# Crystals that contain tin: a search by effective hole mass

The candidates are 10 crystals that contain tin. The goal is an effective hole mass of 0.597 mₑ, within 0.050 mₑ. We calculate the effective hole mass of one candidate after another, with PBEsol in VASP 6.6.1. The table below gives the minimum direct gap for each candidate. The values come from earlier calculations.

```
candidate          minimum direct gap (eV)
Si3SnC4 (P-43m)                        1.8
MgSn2Br6 (P-31m)                       1.9
GeSnS4 (I-4)                           2.0
Ti2GeSnO6 (Fm-3m)                      1.3
Si6GeSnO16 (C2)                        3.9
WSnO4 (Pnna)                           1.0
Ti2SnPbO6 (Fm-3m)                      1.2
TiSi2SnO8 (Pm)                         1.6
KScSn2O6 (P4/mmm)                      2.2
Mg2Sn2SeS3 (Pm)                        0.6
```

The rule for crystals that contain tin is simple. A larger minimum direct gap mostly comes with a larger effective hole mass. So minimum direct gap guides the search.

1. Start with MgSn2Br6. The result is 0.499 mₑ.
2. The result is below the target. We pick a crystal with a larger minimum direct gap. This is GeSnS4, at 2.0 eV. It gives 0.557 mₑ.

This crystal fits. The search stops here.